### Finding the biaxial strain in the (001) plane that gives Co3Ni2IrRu2 (Pmmm) a chosen density

Here we look for the biaxial strain in the (001) plane at which the density of Co3Ni2IrRu2 (Pmmm) equals 11.90 g/cm³, within 0.02 g/cm³, based on PET-OMat-S calculations in UPET 0.3.1. Runs are available only at the following settings: -1.5, -0.75, 0, +0.75 and +1.5 %.

The search starts at 0 %, which gives 11.80 g/cm³.

The value so far is too low. Since stretching a crystal usually lowers its density, the next setting to try is -0.75 %, and it gives 11.89 g/cm³. That is within the tolerance, so the search ends here.